### Screening crystals of space group R3 by minimum optical phonon frequency

Among 12 crystals of space group R3, one with a minimum optical phonon frequency of 115.2 cm⁻¹, within 3.0 cm⁻¹, was sought. Candidates were calculated one after another with PBEsol in the unnamed code. Earlier calculations had already given the mean nearest-neighbour distance for every candidate. These values are shown in the table.

| candidate | mean nearest-neighbour distance (Å) |
|---|---|
| MgZnGe2O6 | 1.9027 |
| Mg2TiGeSe6 | 2.5393 |
| AlGa2InS6 | 2.4003 |
| InNi2AsO6 | 1.9260 |
| Pd3TeO6 | 2.0434 |
| InNi2PO6 | 1.8243 |
| InNi2BiO6 | 1.9937 |
| LaSc2BiO6 | 2.1212 |
| InNi2SbO6 | 2.0174 |
| Ni3SO6 | 1.7867 |
| Si13Sn | 2.3624 |
| MgHf2ZnO6 | 2.0307 |

The search drew on earlier results for crystals of space group R3, in which a larger mean nearest-neighbour distance mostly coincided with a lower minimum optical phonon frequency.

Candidate 1, Pd3TeO6, gave a minimum optical phonon frequency of 94.2 cm⁻¹. Below target, so the search moved to a smaller mean nearest-neighbour distance: InNi2AsO6 (1.9260 Å) gave 146.2 cm⁻¹. A straight line through the two latest results set the target near a mean nearest-neighbour distance of 1.9960 Å, so InNi2BiO6, at 1.9937 Å, was calculated next. It gave 113.7 cm⁻¹. It matched 115.2 cm⁻¹ within the tolerance, which identified it as the crystal looked for. The search took three runs.